**Search among crystals of the NiAs type for a given density**

Among 10 crystals of the NiAs type, one is sought whose density lies within 0.4 g/cm³ of 14.8 g/cm³. The density is obtained candidate by candidate from r2SCAN calculations in VASP.

The known mean atomic masses of the candidates are as follows.

<table>
<tr><th>candidate</th><th>mean atomic mass (u)</th></tr>
<tr><td>PtBi</td><td>202.03</td></tr>
<tr><td>PtPb</td><td>201.14</td></tr>
<tr><td>AuSn</td><td>157.84</td></tr>
<tr><td>ZrC</td><td>51.62</td></tr>
<tr><td>KF</td><td>29.05</td></tr>
<tr><td>SiC</td><td>20.05</td></tr>
<tr><td>SrO</td><td>51.81</td></tr>
<tr><td>AgCl</td><td>71.66</td></tr>
<tr><td>InP</td><td>72.90</td></tr>
<tr><td>TaN</td><td>97.48</td></tr>
</table>

Within crystals of the NiAs type, earlier work shows that a higher density is mostly found together with a higher mean atomic mass, and candidates are chosen accordingly.

1. The first candidate is AgCl, with a density of 5.5 g/cm³.
2. The value lies below the target, so PtPb, whose mean atomic mass of 201.14 u is higher, is calculated next, giving 14.0 g/cm³.
3. With the result below the target, PtBi follows, having a mean atomic mass of 202.03 u, which is higher. Its result is 14.6 g/cm³.

The result falls within the tolerance of the target, so this is the crystal being sought.